Among 14 crystals of four elements, I looked for one with an effective hole mass of 2.31 mₑ, give or take 0.06 mₑ. Each candidate was calculated separately with r2SCAN in the unnamed code. Earlier calculations give the following band gap for the candidates:

\begin{tabular}{lr}
\hline
candidate & band gap (eV) \\
\hline
Sr2ZrHfO6 (I4/m) & 4.44 \\
AlGa2In2P5 (R3m) & 1.31 \\
Al6Sb3As2P (P31m) & 0.78 \\
Y6AlGaN8 (C2/m) & 0.93 \\
GaIn5As3P3 (P31m) & 0.52 \\
MgGePN (P3m1) & 1.67 \\
YScGaN3 (C2/c) & 1.36 \\
Mg2AlAuTe4 (I-42m) & 1.66 \\
KLuTi2O6 (Amm2) & 2.76 \\
Ca4BiSbO (I4mm) & 1.26 \\
ZnGeSbP (I2\_12\_12\_1) & 0.38 \\
YV2AlO8 (I-4) & 2.44 \\
Al2GaInSb4 (P-4m2) & 0.79 \\
HfSnPb2O6 (Pmm2) & 2.86 \\
\hline
\end{tabular}

Earlier results for crystals of four elements show that a larger band gap mostly goes with a larger effective hole mass, so that's a useful guide for picking the next candidate. Al2GaInSb4 comes first, at 0.13 mₑ. That's too low, so next is a crystal with a larger band gap: Sr2ZrHfO6, at 4.44 eV. It gives 2.31 mₑ. This crystal fits 2.31 mₑ, which means the search is over after two runs.